# Finding a crystal with a given minimum optical phonon frequency among crystals that contain osmium

The target is a minimum optical phonon frequency of 71.2 cm⁻¹, within 4.0 cm⁻¹. The candidates are 12 crystals that contain osmium. Each is calculated in turn with PBEsol in GPAW. Earlier calculations give the volume per atom of each candidate. The table lists these values.

```
candidate  structure  volume per atom (Å³)
OsTeSe        Pmn2_1                 20.36
OsSi           P2_13                 13.33
OsGe           P2_13                 14.51
OsB2        P6_3/mmc                  8.93
LaYMgOs        F-43m                 22.88
LuYZnOs        F-43m                 19.39
NbAlOs2      Heusler                 14.64
Ni2OsSi      Heusler                 11.69
OsPb           P2_13                 18.59
LuYCuOs        F-43m                 18.78
AlOs2Mo      Heusler                 14.14
OsAs2           Pnnm                 16.82
```

Earlier results for crystals that contain osmium show a pattern. Those with a larger volume per atom mostly have a lower minimum optical phonon frequency. This guides the choice.

1. OsGe is calculated first. Its minimum optical phonon frequency is 95.6 cm⁻¹.
2. The value is too high. We choose OsAs2, whose volume per atom is larger, at 16.82 Å³. It returns 130.3 cm⁻¹.
3. This result of OsAs2 runs against the guide. So the volume per atom is not the only thing that counts. We go on with the search. With the result too high, LaYMgOs is chosen for its larger volume per atom of 22.88 Å³. It returns 68.9 cm⁻¹.

This crystal meets the target of 71.2 cm⁻¹. The search stops here.